Density of states near the Fermi level screening across crystals that contain tantalum

The aim is to find, among 14 crystals that contain tantalum, one with a density of states near the Fermi level of 0.37 states/eV per atom (tolerance 0.03 states/eV per atom). Each candidate is calculated in turn with RPBE in GPAW. Mean atomic mass is available for all candidates beforehand:

| candidate | mean atomic mass (u) |
|---|---|
| HfTa3C4 (Pm-3m) | 96.2 |
| TaWGe4 (P4/mmm) | 109.2 |
| TaSiC2 (P3m1) | 58.3 |
| ZrTa2C3 (I4/mmm) | 81.5 |
| TaWSi4 (P4/mmm) | 79.5 |
| TaC (zinc blende) | 96.5 |
| TaAl3 (I4/mmm) | 65.5 |
| TaAl4W (P4/mmm) | 78.8 |
| TiTa2C3 (I4/mmm) | 74.3 |
| TaRu (CsCl type) | 141.0 |
| TaNbC2 (P4/mmm) | 74.5 |
| TaC (rock salt) | 96.5 |
| TaGe (P6_3/mmc) | 126.8 |
| TaGe (zinc blende) | 126.8 |

For crystals that contain tantalum, previous results show a trend: higher mean atomic mass, mostly higher density of states near the Fermi level. The choice of candidates follows it.

The first run, for TaGe (zinc blende), gives 0.85 states/eV per atom. Above target, so the next candidate has a lower mean atomic mass: HfTa3C4 at 96.2 u. It gives 0.29 states/eV per atom. Since the value is too low, a higher mean atomic mass is needed. TaC (zinc blende), with 96.5 u, gives 0.37 states/eV per atom. This crystal meets the target within the tolerance. Total: three runs.